The target is a Fermi velocity of 10.86 ×10⁵ m/s for HfN (rock salt), within 0.03 ×10⁵ m/s. The setting to vary is the biaxial strain in the (001) plane. Each run uses PBEsol in VASP. We can run the calculation at -2.4, -1.2, 0, +1.2 and +2.4 %, and at no other setting.

We start at 0 %. The result is 11.06 ×10⁵ m/s. The result exceeds the target. We need a second point to see the trend. At +1.2 %, the value is 10.84 ×10⁵ m/s.

This is close enough. The search is complete after two runs. An interpolation between the runs puts exactly 10.86 ×10⁵ m/s at about +1.09 %.